**Pressure as a handle on the Fermi velocity of MgAg (CsCl type)**

The task is to find the pressure that brings the Fermi velocity of MgAg (CsCl type) to 13.047 ×10⁵ m/s, within 0.010 ×10⁵ m/s, using LDA in SIESTA. Before guessing, remember that the setting can only be 0, 2.5, 5 and 10 GPa, because those are the runs we are able to do.

At 5 GPa, the first calculation comes out at 13.111 ×10⁵ m/s. Too high, then. With a single point there's no telling which direction helps, so we try 0 GPa and get 12.969 ×10⁵ m/s. If the change were linear, the target would be at about 2.7 GPa. Nearest to that is 2.5 GPa, and the run there gives 13.042 ×10⁵ m/s. That is within the tolerance, so we stop.